Determination of the share of Ta replaced by V that sets the lattice parameter a of TaB (Cmcm)

The task is to find the share of Ta replaced by V at which the lattice parameter a of TaB (Cmcm) reaches 3.095 Å, within 0.010 Å. This is determined by calculations with PBEsol in VASP 6.6.1. Permitted settings for the runs: 0, 25, 50, 75 and 100 %.

The first run, at 25 %, gives 3.220 Å.

The value lies above the target. To fix the direction, a further run at 75 % is made. It gives 3.094 Å.

The target is reached at 75 % (3.094 Å), after two runs.

Interpolated between the calculated settings, the point at which the value equals 3.095 Å lies at about 74.6 %.